Task: find the biaxial strain in the (100) plane at which HfTi3O8 (Cmmm) has a strain normal to the plane of 1.41 %, give or take 0.10 %. Each run uses SevenNet-l3i5+D3(BJ) in SevenNet. Only a fixed set of settings is allowed: -3, -1.5, +1.5 and +3 %.

We start at +3 %. The result is -1.31 %.
The current value is too low. It is known that a crystal that is stretched in a plane usually gets thinner across it. This points towards -1.5 %, which gives 0.67 %.
A linear estimate from the last two points puts the target near -3.2 %. We run at -3 %, the closest setting on offer, and get 1.36 %.
This is close enough: 1.36 % at -3 %. The search is over after three runs.